Calculations at the r2SCAN+D4 level in VASP were used to locate the biaxial strain in the (0001) plane at which BiSbTe2S (R3m) attains a density of 6.74 g/cm³, to within 0.01 g/cm³. Runs can be carried out only at -2, -1, 0, +1 and +2 %, with no intermediate settings.

The search starts at −2 % with a result of 6.81 g/cm³.

It is known that stretching a crystal usually lowers its density. As the value reached so far is too high, the search moves to the side this points to, where −1 % gives 6.74 g/cm³.

Since this is within the tolerance, the search is complete after two runs.